Finding the biaxial strain in its plane that gives NbSn2BiO6 (single layer) a chosen film height

At which biaxial strain in its plane does the film height of NbSn2BiO6 (single layer) come to 4.12 Å, within 0.01 Å? I used PBEsol calculations in GPAW to find out. Calculations are possible at 0, +0.8, +1.6 and +3.2 % only, and at no other setting.

At 0 %, the first run gives 4.35 Å. At the extreme setting used first, the result was too high. I therefore turned to the remaining side and ran +1.6 %, which gives 4.24 Å. Taking the last two runs and joining them by a straight line gives about +3.35 % for the target. Running +3.2 %, the closest available, gives 4.12 Å. This is within the tolerance, so I ended the search here.